Identifying a crystal with a prescribed band gap among crystals that contain selenium

To find a crystal among 10 crystals that contain selenium whose band gap equals 3.105 eV within 0.090 eV, we calculated the band gap candidate by candidate using rSCAN in GPAW 26.7.0. The geometries underlying these results were relaxed with PBEsol in a preceding step.

Each candidate's mean atomic mass was known beforehand and is given in the table below.

| candidate | mean atomic mass (u) |
|---|---|
| Zn2SeS (P3m1) | 60.4 |
| HfFeSe (half-Heusler) | 104.4 |
| FeTeSe (Pmn2_1) | 87.5 |
| NaInSe2 (R-3m) | 73.9 |
| Na3CaYSe4 (P-43m) | 57.1 |
| MgCd2SeS2 (Imm2) | 65.4 |
| LaSe (rock salt) | 108.9 |
| Sn2SeS (Pmm2) | 87.1 |
| CoSe (NiAs type) | 69.0 |
| CsInSe2 (I4/mcm) | 101.4 |

Earlier results for crystals that contain selenium link a higher mean atomic mass to a smaller band gap in most cases, and this tendency served as a guide in choosing among them. For the first candidate, HfFeSe, we obtain a band gap of 0.000 eV. As the value lies below the target, the search continued with Na3CaYSe4, which has a lower mean atomic mass of 57.1 u and gives 3.054 eV. This crystal is therefore the one sought, and the search ended after two runs.